Using the unnamed code with LDA, I looked for the uniaxial strain along x at which the energy above the undeformed crystal of ZnGeP2 (chalcopyrite) came to 4.1 meV/atom, allowing a deviation of 0.4 meV/atom. Runs were possible at -3, -2.25, -1.5 and -0.75 % and at no other settings.

Starting at -0.75 %, I got 0.5 meV/atom.

Since the energy rises as the crystal is deformed further and the current value was too low, the next run went to -1.5 %. That run gave 1.9 meV/atom.

The result had moved toward the target without reaching it, so I pushed on to -2.25 % and got 4.3 meV/atom.

That matched the target of 4.1 meV/atom within the tolerance, so I stopped.

For reference, these were all the runs, in the order they were done:

```
strain (%)  energy above the undeformed crystal (meV/atom)
-0.75                                                  0.5
-1.5                                                   1.9
-2.25                                                  4.3
```